The task is to find the thickness of a film with (111) faces that brings the density of states near the Fermi level of PdPt3 (Cu3Au type) to 2.005 states/eV per atom, within 0.004 states/eV per atom. Each run is a PBE calculation in VASP 6.6.1. Only the settings 4.6, 6.9, 9.1 and 11.4 Å are open to us.

We begin at 4.6 Å. The result is 2.204 states/eV per atom. The first run used an extreme setting. Its value is too high. Only settings on one side remain. The next run uses 9.1 Å. It gives 2.014 states/eV per atom.

We moved in the right direction, but too little. The next setting, 11.4 Å, goes further. The result is 2.003 states/eV per atom. The target was 2.005 states/eV per atom. This result lies within the tolerance, so we stop after three runs.